**Adjusting biaxial strain in the (001) plane to reach a target maximum zone-centre phonon frequency without LO shift in Si2Ge (Imm2)**

Goal: find the biaxial strain in the (001) plane at which the maximum zone-centre phonon frequency without LO shift of Si2Ge (Imm2) equals 493 cm⁻¹ to within 1 cm⁻¹. Method: r2SCAN calculations in VASP. Runs can be done at -0.8, 0, +0.8 and +1.6 %, and at no other setting.

Starting at 0 %, the calculation gives 487 cm⁻¹. The result is too low, and one point does not give a direction. A second run at +1.6 % gives 476 cm⁻¹. A straight line through the last two runs reaches the target at about -0.87 %. The nearest available setting is -0.8 %, and it gives 492 cm⁻¹. The value is close enough to the target of 493 cm⁻¹, so no further run is needed.